Which of 12 crystals of four elements has a longitudinal speed of sound of 5.3 km/s, within 0.2 km/s? The longitudinal speed of sound is calculated with PET-OMAD-S in UPET 0.3.1, one candidate at a time.

For each candidate, previous calculations provide the mean nearest-neighbour distance, as shown below.

```
candidate    structure  mean nearest-neighbour distance (Å)
ZrZnCu2Se4         I-4                               2.4196
Ti2WCN2           P3m1                               2.1095
K2TaNbO6         Fm-3m                               2.1578
Al2InSbP2           Cm                               2.4393
Si8Ge2SnC           P1                               2.2001
WMoSi2Ge2         P4mm                               2.6207
Hf3Ti2SiC6        P31m                               2.0774
Mg3ZnSi2O8        R-3m                               1.7847
HfNbCN            P3m1                               2.2523
ZrSiCN          P4/mmm                               2.1673
Li4ZnCd3As4      P-43m                               2.6295
TiTa2W2C5         C2/m                               2.1398
```

For crystals of four elements, previous results indicate that the longitudinal speed of sound is mostly lower where the mean nearest-neighbour distance is larger. Candidates are chosen accordingly.

For the first candidate, HfNbCN, the longitudinal speed of sound is found to be 6.5 km/s. The value lies above the target. The next candidate has a larger mean nearest-neighbour distance: Al2InSbP2, at 2.4393 Å, which gives 5.2 km/s. This matches the target of 5.3 km/s within the tolerance, so the search is complete.